## AlN (wurtzite): setting the maximum zone-centre vibration frequency by varying the share of Al replaced by B

At which share of Al replaced by B does the maximum zone-centre vibration frequency of AlN (wurtzite) come to 750.82 cm⁻¹, within 20.00 cm⁻¹? This was determined from PBEsol calculations in Quantum ESPRESSO 7.5. The available settings are limited to 0, 25, 50, 75 and 100 %.

The initial run was done at 100 % and yields 1118.43 cm⁻¹.

The first run was made at an extreme of the available settings, and its result was too high. Only settings on one side therefore remain, so 50 % was tried next. This gave 1007.47 cm⁻¹.

The direction was correct but the step was too short. At 25 %, further along, 874.94 cm⁻¹ is obtained.

A straight line through the last two runs reaches the target at about 2 %. The nearest available setting is 0 %, which gives 739.96 cm⁻¹.

The result is close enough to the target of 750.82 cm⁻¹, and four runs were needed in total.